**Control of the volume per atom of WMoSi2Ge2 (Amm2) by biaxial strain in the (001) plane**

Calculations with PBE in GPAW 26.7.0 were used to find the biaxial strain in the (001) plane at which WMoSi2Ge2 (Amm2) has a volume per atom of 14.63 Å³, within 0.02 Å³. Calculations are available only at -0.5, 0, +0.5 and +1 %.

At 0 %, the first calculation gave 14.51 Å³. So far the result is too low. It is known that stretching a crystal usually gives it more volume. The search therefore moves to +0.5 %. There the value is 14.63 Å³. This meets the tolerance. In total, the search required two runs.